The aim is to identify, among 12 crystals of space group C2/m, a crystal whose Debye temperature is 242 K to within 10 K. Candidates are calculated one after another with PET-OMat-S using UPET 0.3.1. Each candidate's mean nearest-neighbour distance has already been calculated. The values are given in the table below.

| candidate | mean nearest-neighbour distance (Å) |
|---|---|
| YScInN3 | 2.2716 |
| Ba5SeS4 | 3.2275 |
| CoAgAu2 | 2.7319 |
| SiSn | 2.4975 |
| TiNb4N5 | 2.1639 |
| Ge4Sn3S7 | 2.6869 |
| TiAl6W | 2.6950 |
| Ag3Mo5 | 2.5997 |
| Co2RhRu | 2.5717 |
| TaNbV2C4 | 2.1475 |
| HfNb3N4 | 2.2247 |
| MnCoPd2 | 2.6660 |

The search draws on a tendency seen in earlier results for crystals of space group C2/m, where those with a larger mean nearest-neighbour distance mostly have a lower Debye temperature.

The search starts with Co2RhRu, which gives 480 K.

To bring the result down, a crystal with a larger mean nearest-neighbour distance is chosen, namely Ba5SeS4 at 3.2275 Å, and it yields 236 K.

This crystal is the one that was sought, and the search ends here.